Which of 16 crystals that contain rubidium has a band gap of 4.76 eV, within 0.40 eV? Candidates are calculated one at a time with G0W0@PBE in VASP 6.6.1. Geometries were relaxed with r2SCAN in a preceding step. The mean atomic mass of each candidate is already known:

```
candidate         structure  mean atomic mass (u)
RbCaF3     cubic perovskite                 36.51
RbAuSe                 Cmcm                120.47
Rb2Pt3S4               Fmmm                 98.27
RbLiSe         half-Heusler                 57.13
RbBiF6                  R-3                 51.05
RbKTiCl6              F-43m                 42.79
RbCl              rock salt                 60.46
Rb2NaRhF6             Fm-3m                 41.08
RbNbN2                 R-3m                 51.60
RbI               rock salt                106.18
Rb2TiCl6              Fm-3m                 47.94
Rb2GeF6               Fm-3m                 39.73
RbMgF3     cubic perovskite                 33.35
RbSbF6                  R-3                 40.15
RbAgSe         half-Heusler                 90.77
Rb2TaNbO6              Pmm2                 54.08
```

Within crystals that contain rubidium, candidates with a higher mean atomic mass have mostly shown a smaller band gap in earlier results, which directs the selection.

The first candidate is RbNbN2, with a band gap of 1.34 eV.

Since the value is too low, the next candidate is RbMgF3, whose mean atomic mass is lower (33.35 u). Result: 11.33 eV.

From a straight line through the last two runs, the target lies near a mean atomic mass of 45.35 u. RbKTiCl6 (42.79 u) is nearest among the rest and gives 4.71 eV.

The search stops here, since this crystal matches 4.76 eV.